We wish to know the biaxial strain in the (001) plane at which the maximum atomic spin moment of TaCrN2 (P4/mmm) comes to 2.62 μB, give or take 0.02 μB. Calculations with PBEsol, carried out in SIESTA, will settle the question. The settings at which a run can be made are 0, +1.5, +3 and +4.5 %, and none besides.

At 0 % the calculation gives 2.50 μB. With the first run made at a limit of the range and its value too low, settings on only one side are left for consideration. +1.5 % is selected next. The result is 2.61 μB. We are within the tolerance, so the search is complete.